We search 14 crystals that contain gallium for a crystal whose band gap is 1.3 eV to within 0.1 eV. Each candidate is calculated separately with MS2, using GPAW 26.7.0. The crystal structures used here had been relaxed beforehand with r2SCAN. For all candidates, the mean atomic mass is known in advance:

```
candidate      structure  mean atomic mass (u)
GaHgSe2             R-3m                107.06
Ga3AlAs4           P-43m                 66.98
GaN          zinc blende                 41.87
Ga4In2As3P3           Cm                 68.85
Ce2GaSb4As          I4mm                113.99
AlGa2As3            Imm2                 65.20
Ga3InN4               Cm                 47.50
AlGaIn2As4         P-42m                 78.25
AlGa4AsP4             Cm                 50.47
GaAs                Pa-3                 72.32
GaSb           rock salt                 95.74
LuAlGa2O6             R3                 43.74
Al2Ga2SbAs3         P3m1                 67.49
Nb6GaPt             Pm-3                102.78
```

Earlier results for crystals that contain gallium show that those with a higher mean atomic mass mostly have a smaller band gap, and we use this to guide the choice.

The search begins with GaAs, for which the band gap is 0.0 eV. This is too low, so we move to a crystal with a lower mean atomic mass: GaN, with 41.87 u. It gives 1.9 eV. A linear estimate from the last two results places the target near a mean atomic mass of 51.49 u. The nearest remaining candidate is AlGa4AsP4 (50.47 u), which yields 1.8 eV. The value is too high. AlGa2As3, whose mean atomic mass is higher at 65.20 u, comes next and gives 1.5 eV. The result lies above the target, so we pick Ga4In2As3P3, whose mean atomic mass of 68.85 u is higher. Its result is 0.6 eV. Since the result is below the target, the next candidate should have a lower mean atomic mass. We choose Ga3AlAs4 (66.98 u), which gives 1.3 eV. This crystal meets the target within the tolerance, and no further candidates need to be checked.